For CuAgHgI4 (P222), the question is which biaxial strain in the (001) plane brings the volume per atom to 36.326 Å³ within 0.040 Å³. Calculations with PET-MAD-S 1.6 in UPET were used to find out. In practice, runs were possible at the following settings and no others: -2, -1, 0, +1 and +2 %.

A first run was made at -1 %, and the result is 35.688 Å³. It is known that stretching a crystal usually gives it more volume. As the result up to this point was too low, this pointed towards 0 %, which gave 35.853 Å³. A linear estimate based on the last two runs gives about +2.9 %. The nearest available setting is +2 %, and there the result is 36.301 Å³. Since this is within the tolerance, the search stopped at this point, having taken three runs.

The following table brings together all of the runs, listed in the order they were completed.

```
strain (%)  volume per atom (Å³)
-1                        35.688
0                         35.853
2                         36.301
```